At what biaxial strain in the (0001) plane does the density of Zr2Hf2N3 (R3m) reach 10.09 g/cm³, within 0.02 g/cm³? Calculations with PBE in the unnamed plane-wave code answer this. Runs are available only at -0.8, 0, +0.8 and +1.6 %.

Starting at +1.6 % gives a value of 9.88 g/cm³. A value that is too low calls for a change of setting. It is known that stretching a crystal usually lowers its density. This points to +0.8 %. With +0.8 %, the value is 9.98 g/cm³. A linear estimate from the last two runs puts the target near -0.08 %. The run is made at 0 %, the closest available setting. The result is 10.09 g/cm³. That is within the allowed distance from 10.09 g/cm³. The search is complete.